We have 16 films that contain aluminium. We want one with a band gap of 0.57 eV, give or take 0.08 eV. Each candidate is calculated in turn with PBE in VASP. The following table lists the mean nearest-neighbour distance of the candidates. All values come from earlier calculations.

```
candidate         crystal structure                     film  mean nearest-neighbour distance (Å)
AlCo2Ni(100)                 I4/mmm                    3.6 Å                                2.385
Al4GaN5(100)                   C2/m                   12.6 Å                                1.940
AlGa2AsP2(11-20)               P3m1                    7.9 Å                                2.374
Al3NiCuIr(110)                 P4mm                    8.4 Å                                2.508
AlGa2P3(11-20)                 P3m1                    9.7 Å                                2.360
YSc2AlN4(110)                     –  10 Å, Al at the surface                                2.133
MgAl2N2(11-20)                 R-3m                    7.6 Å                                1.928
GaAlN2(100)                       –  10 Å, Al at the surface                                1.871
Sc2Al(11-20)               P6_3/mmc                    7.3 Å                                2.906
Al2Ga2AsP3(010)                  Cm                    9.8 Å                                2.367
Al2BiAs(11-20)                  R3m                    6.4 Å                                2.553
Al3Ga2Sb5(010)                   Cm                    4.4 Å                                2.644
Al2NiRh(110)                 P4/mmm                    8.4 Å                                2.493
Al2Ga3P5(11-20)                 R3m                    3.9 Å                                2.304
Ba4Al2BiSb(010)                   –  10 Å, Bi at the surface                                3.171
AlGa4P5(100)                      –   9 Å, Ga at the surface                                2.383
```

We know something from earlier results. In films that contain aluminium, the band gap is mostly smaller when the mean nearest-neighbour distance is larger. The search uses this.

First candidate: AlCo2Ni(100), with a band gap of 0.00 eV.

Below the target, so we move to a smaller mean nearest-neighbour distance. YSc2AlN4(110) (2.133 Å) yields 0.46 eV.

Drawing a straight line through the last two results gives about 2.073 Å for the mean nearest-neighbour distance. Of those left, Al4GaN5(100) (1.940 Å) is nearest: 0.00 eV.

This goes against the rule of thumb: Al4GaN5(100) lies further from the target. The mean nearest-neighbour distance alone does not decide the outcome. We go on. We are below the target. We pick a crystal with a smaller mean nearest-neighbour distance. That is GaAlN2(100), with 1.871 Å, and it gives 2.31 eV.

Too high. The next choice is MgAl2N2(11-20), whose mean nearest-neighbour distance is larger, at 1.928 Å. Its result is 0.55 eV.

That crystal meets the target of 0.57 eV. The search ends after five runs.